This section determines the pressure at which the minimum direct gap of KLiTa2O6 (R3) reaches 2.994 eV, within 0.003 eV. The question is answered by calculations with PBEsol in VASP. Calculations can be performed only at the following settings: 0, 3, 6 and 9 GPa.

The search begins at 9 GPa, where the result is 3.002 eV.

Because the initial run employed an extreme setting and its result exceeded the target, the search can continue in one direction only. The setting 6 GPa is taken next and yields 2.994 eV.

With this result the target of 2.994 eV is met within the tolerance, and the search is complete.